### Which pressure gives Zn2TeSe (P-4m2) the wanted density

This section looks for the pressure at which the density of Zn2TeSe (P-4m2) is 5.89 g/cm³, within 0.02 g/cm³. All runs use LDA in CP2K 2026.2. The accessible settings are limited to 0, 2, 4 and 6 GPa, and no intermediate values can be run.

At 0 GPa, the first run gives 5.71 g/cm³. It is known that pressure raises the density. With the current value too low, the search moves to 4 GPa, and the run returns 6.04 g/cm³. From a linear estimate through the last two runs, the target lies near 2.2 GPa. The run at 2 GPa, the closest available, gives 5.89 g/cm³. The search is complete, since this value is within the tolerance.

The table below gives every run from this study in the order it was carried out.

\begin{tabular}{lr}
\hline
pressure (GPa) & density (g/cm³) \\
\hline
0 & 5.71 \\
4 & 6.04 \\
2 & 5.89 \\
\hline
\end{tabular}